## Searching crystals of space group P3m1 for a target density of states near the Fermi level

Here the question is which of 10 crystals of space group P3m1 gives a density of states near the Fermi level of 0.410 states/eV per atom. A deviation of 0.020 states/eV per atom is allowed. The density of states near the Fermi level is calculated candidate by candidate, using LDA in GPAW. The structures came from an earlier relaxation. That relaxation used rev-vdW-DF2. No calculation is needed for the mean atomic mass. It is known for every candidate, as listed.

| candidate | mean atomic mass (u) |
|---|---|
| Ge2SnPb2C | 115 |
| GeSn5C4 | 71 |
| WPbTe2S2 | 118 |
| Si3GeSn2C4 | 44 |
| WGeTe2S2 | 96 |
| HfPbAsN | 119 |
| VPtTe2Se2 | 110 |
| VMoTe2Se2 | 93 |
| WSnTe2S2 | 104 |
| Si3GePb2C4 | 62 |

Earlier results for crystals of space group P3m1 show a trend. Those with a higher mean atomic mass mostly have a higher density of states near the Fermi level. This guides the choice.

First comes Si3GeSn2C4. Its result is 0.157 states/eV per atom. The value falls short. So the search moves to a higher mean atomic mass. Next is VMoTe2Se2, with 93 u. It yields 0.428 states/eV per atom. This is the crystal we were looking for.